The biaxial strain in the (0001) plane that gives CoAgO2 (P6_3/mmc) a chosen mean nearest-neighbour distance

Runs with PBEsol in the unnamed plane-wave code search for the biaxial strain in the (0001) plane that brings the mean nearest-neighbour distance of CoAgO2 (P6_3/mmc) to 1.9600 Å, within 0.0005 Å. Runs are possible only at 0, +0.75, +1.5 and +2.25 %.

Run one: 0 %, giving 1.9494 Å. Because stretching a crystal usually moves its atoms apart, a value that is too low calls for a move toward +1.5 %. There the result is 1.9562 Å. A straight line through the last two runs reaches the target near +2.34 %. The nearest available setting is +2.25 %, which gives 1.9599 Å. This lies within the tolerance. Done in three runs.

For reference, the runs in the order they were carried out:

```
strain (%)	mean nearest-neighbour distance (Å)
0	1.9494
1.5	1.9562
2.25	1.9599
```